Here we search for the pressure that brings the density of La2TeS2 (I4/mmm) to 5.78 g/cm³ within 0.03 g/cm³, using PET-OMat-S in UPET. Only 0, 2, 4 and 6 GPa can be chosen as settings for a run.

The starting run at 0 GPa comes out at 5.07 g/cm³. The current value is too low, and since pressure raises the density, we choose 2 GPa for the next run. It yields 5.33 g/cm³.

Drawing a straight line through the last two points, we expect the target at about 5.5 GPa. At 6 GPa, the nearest setting we can use, the result is 5.77 g/cm³. Since this lies within the tolerance, we stop here.